Matching a required lattice parameter a among crystals of space group P2

The task is to find, among 8 crystals of space group P2, one with a lattice parameter a of 6.5947 Å within 0.0600 Å. Candidates are calculated one by one with SevenNet-l3i5+D3(BJ) in SevenNet. For each candidate, the mean atomic mass is already available:

| candidate | mean atomic mass (u) |
|---|---|
| HfTiI8 | 124 |
| YTaBr8 | 91 |
| HfSiO4 | 45 |
| ZrHfBr4Cl4 | 73 |
| LaScTa2O8 | 56 |
| TiSiO4 | 23 |
| ZrSiO4 | 31 |
| ZrSn3O8 | 48 |

For crystals of space group P2, earlier results link a higher mean atomic mass to a larger lattice parameter a in most cases. The choice of the next candidate follows this trend.

1. Starting with ZrHfBr4Cl4, the result is 6.3615 Å.
2. This is too low, so the next candidate has a higher mean atomic mass: YTaBr8, at 91 u. It gives 6.5784 Å.

At 6.5784 Å, YTaBr8 reaches the target of 6.5947 Å, after two runs.